## Adjusting biaxial strain in the (0001) plane to reach a specified minimum direct gap in MgZnSe2 (P3m1)

At which biaxial strain in the (0001) plane does the minimum direct gap of MgZnSe2 (P3m1) reach 1.82 eV, within 0.01 eV? Calculations with PBEsol+D3(BJ) in SIESTA are used to find it. No settings other than -1.6, -0.8, 0, +0.8 and +1.6 % can be run.

A first calculation at +0.8 % yields 1.77 eV. Too low. To find the direction, a second run follows at 0 %, giving 1.82 eV. This is within the tolerance, and the search ends after two runs.